The goal is a band gap of 2.014 eV for B2AsP (P3m1), give or take 0.010 eV. The question is what biaxial strain in the (0001) plane gets there. We use GFN1-xTB calculations in tblite 0.8.0 to find out. Runs were possible at a fixed set of settings only. These were -2.4, -1.2, 0, +1.2 and +2.4 %.

The search begins at 0 %, with a result of 2.235 eV.

The result is above the target. We need a second point to learn the direction. At +2.4 %, we get 2.302 eV.

That step went the wrong way. So we try −1.2 %, on the other side. It gives 2.158 eV.

This is closer, but not there yet. We push on to −2.4 % and get 2.020 eV.

That is within the tolerance, and the search ends.

All of these runs are collected in the table below. They appear in the order they were made.

```
strain (%)  band gap (eV)
0                   2.235
2.4                 2.302
−1.2                2.158
−2.4                2.020
```